For Ga3AlN4 (Cm), the biaxial strain in the (100) plane giving a band gap of 2.130 eV, within 0.020 eV, is located through PBE calculations in ABINIT. The available settings are limited to 0, +1, +2 and +3 %. No other values can be run.

A first calculation at 0 % yields 2.254 eV.
The first run already used a setting at the end of the range, and its value came out too high. That leaves only the settings on one side of it, so the next run uses +1 %. It gives 2.139 eV.
That meets the target within the tolerance. The search stops here after two runs.